We vary the pressure for ZrSe2 (CdI2 type). The goal is a lattice parameter a of 3.6764 Å, within 0.0020 Å. The calculations use LDA in GPAW. The runs are limited to 0, 0.5, 1 and 2 GPa.

We begin with 0 GPa. This gives 3.6905 Å. So far the result is too high. Since pressure usually shortens the lattice parameters, we move to 0.5 GPa. The result is 3.6761 Å. The result agrees with 3.6764 Å within the tolerance. The search ends after two runs.